Finding the strain along [1-100] under uniaxial stress that gives NaInSe2 (R-3m) a chosen density

At which strain along [1-100] under uniaxial stress does the density of NaInSe2 (R-3m) reach 5.174 g/cm³? We allow a tolerance of 0.004 g/cm³ and find the answer with revPBE+D3(BJ) calculations in SIESTA 5.4.2. The settings available to us are limited to -1.2, 0, +1.2 and +2.4 %, so the search has to stay within these values.

To start, we run the calculation at 0 %. It gives 5.202 g/cm³.

The value so far is too high. We know that stretching a crystal usually lowers its density, so the next setting should lie on the side this points to. We try +1.2 %, which gives 5.175 g/cm³. This is close enough to the target of 5.174 g/cm³, so the search ends after two runs.